Finding a crystal with a chosen minimum optical phonon frequency among crystals of space group Pmm2

We have 8 crystals of space group Pmm2 and want one with a minimum optical phonon frequency of 78 cm⁻¹, give or take 2 cm⁻¹. The minimum optical phonon frequency is calculated with r2SCAN, using GPAW, for one crystal at a time.

The table below lists the volume per atom of each candidate, taken from earlier calculations.

```
candidate,volume per atom (Å³)
MgZnTeSe,27.59
Si4Ge3Sn,22.79
SiGe,21.47
MgHgTeSe,31.18
TaCd2SbAs4,28.19
MgCdTeSe,30.77
InCuSeS,22.88
ZnCdTeSe,28.45
```

Earlier results for crystals of space group Pmm2 show that those with a larger volume per atom mostly have a lower minimum optical phonon frequency. We use this to guide the choice.

We begin with MgCdTeSe, which gives 50 cm⁻¹. That is too low, so we turn to a crystal with a smaller volume per atom: Si4Ge3Sn, with 22.79 Å³. It gives 77 cm⁻¹. This crystal meets the target of 78 cm⁻¹ within the tolerance, so it is the one we were looking for. The search took two runs.